This entry records a search for the pressure at which Al2Ga5SbAs6 (R3m) attains a mean nearest-neighbour distance of 2.4525 Å to within 0.0040 Å, using MACE-MPA-0 in MACE 0.3.16. For this question the available runs cover 0, 2, 4, 6 and 8 GPa only.

The opening run is made at 0 GPa and comes out at 2.4952 Å. The value so far is too high, and since pressure usually brings the atoms closer together, the next setting to try is 2 GPa, which gives 2.4725 Å. A straight line through the last two runs reaches the target at about 3.8 GPa. The nearest available setting is 4 GPa, which gives 2.4526 Å. The result lies within the allowed deviation from the target, so the search ends after three runs.